Which of 10 crystals of the NiAs type has a maximum zone-centre phonon frequency without LO shift of 203.4 cm⁻¹, within 5.0 cm⁻¹? The maximum zone-centre phonon frequency without LO shift is calculated for one candidate at a time, with MACE-MPA-0 in MACE 0.3.16.

Earlier calculations give the volume per atom for every candidate, as shown in the table.

| candidate | volume per atom (Å³) |
|---|---|
| ZrTe | 24.01 |
| NiAs | 14.62 |
| PdSb | 21.15 |
| NiPd | 13.39 |
| SmY | 33.02 |
| NiSb | 17.75 |
| PtBi | 23.63 |
| FeSb | 17.69 |
| NbS | 15.73 |
| PtSb | 21.47 |

Earlier results indicate that, for crystals of the NiAs type, the maximum zone-centre phonon frequency without LO shift is mostly lower where the volume per atom is larger. The choice of candidates follows this pattern.

The first candidate is PdSb, and its maximum zone-centre phonon frequency without LO shift comes out as 187.3 cm⁻¹. To bring the value up, the search moves to a smaller volume per atom. With 17.69 Å³, FeSb is chosen, and it gives 203.2 cm⁻¹. The result is close enough to 203.4 cm⁻¹, so this crystal is the one the search was looking for.